This section determines the biaxial strain in the (001) plane at which the volume per atom of HfTi2CN2 (I4mm) equals 10.2 Å³ to within 0.1 Å³, using PET-MAD-S 1.6 calculations in UPET. The available runs are restricted to -2.4, -1.2, 0, +1.2 and +2.4 %, and no intermediate settings can be computed.

At 0 %, the first calculation yields 10.6 Å³. The current value is too high. It is known that stretching a crystal usually gives it more volume. The search therefore moves to -1.2 %, which yields 10.4 Å³. The straight line through the two most recent results meets the target at roughly -2.4 %. At -2.4 %, the nearest setting that can be used, the calculation gives 10.2 Å³. With this result inside the tolerance, the search ends.